CO2 (P3_221): minimum direct gap as a function of pressure

This entry seeks the pressure at which CO2 (P3_221) has a minimum direct gap of 6.52 eV. A deviation of 0.01 eV is accepted. The runs use PBE in Quantum ESPRESSO. Each run must use one of the settings 0, 2.5, 5, 7.5 and 10 GPa.

A first calculation at 0 GPa yields 6.28 eV. The opening run used the extreme setting at one end. Its value lay below the target. The remaining candidates all lie on one side of it. Of these, 2.5 GPa comes next. It yields 6.34 eV.

A linear estimate from the last two runs puts the target near 10.0 GPa. The run is made at 10 GPa, the closest setting. The result is 6.52 eV. This is close enough to the target. No further runs are needed.